# A search among chlorine-doped crystals for a given gap between filled and empty levels

The target is a gap between filled and empty levels of 0.593 eV, within 0.080 eV. There are 14 chlorine-doped crystals to choose from. Each is calculated in turn with HSE06 in the unnamed code.

Earlier calculations give the change in volume per atom of each candidate. The table lists these values.

| candidate | crystal structure | defect | change in volume (%) |
|---|---|---|---|
| MgSiN2 | Pna2_1 | Cl-doped, cell of 32 atoms | 5.7 |
| KNbO3 | Amm2 | Cl-doped, cell of 40 atoms | 2.6 |
| Ba2LaRuO6 | P-1 | Cl-doped, cell of 40 atoms | 1.9 |
| CuPN2 | I-42d | Cl-doped, cell of 32 atoms | 6.1 |
| Ba3SrTa2O9 | P6_3/m | Cl-doped, cell of 30 atoms | 2.5 |
| GaAgSe2 | I-42d | Cl-doped, cell of 32 atoms | 1.9 |
| CdHg2Se2S | Cmc2_1 | Cl-doped, cell of 36 atoms | 2.2 |
| BaScCuSe3 | Cmcm | Cl-doped, cell of 36 atoms | 0.1 |
| BaLa2PdO5 | P4/mbm | Cl-doped, cell of 36 atoms | 3.8 |
| Sn3PbTe4 | Cmmm | Cl-doped, cell of 32 atoms | −0.2 |
| ZnAg2GeSe4 | I-4 | Cl-doped, cell of 32 atoms | 1.1 |
| BeAg2SnSe4 | I-4 | Cl-doped, cell of 32 atoms | 1.1 |
| SiN2 | Pa-3 | Cl-doped, cell of 48 atoms | 2.3 |
| Ag2HgSiSe2S2 | C2 | Cl-doped, cell of 32 atoms | 3.4 |

Earlier results for chlorine-doped crystals show a trend. Those with a larger change in volume per atom mostly have a larger gap between filled and empty levels. We use this to guide the choice.

1. We start with Cl-doped BaScCuSe3, which gives 0.000 eV.
2. Too low. A crystal with a larger change in volume per atom is next. Cl-doped ZnAg2GeSe4 has 1.1 % and gives 0.644 eV.

This crystal meets the target. The search took two runs.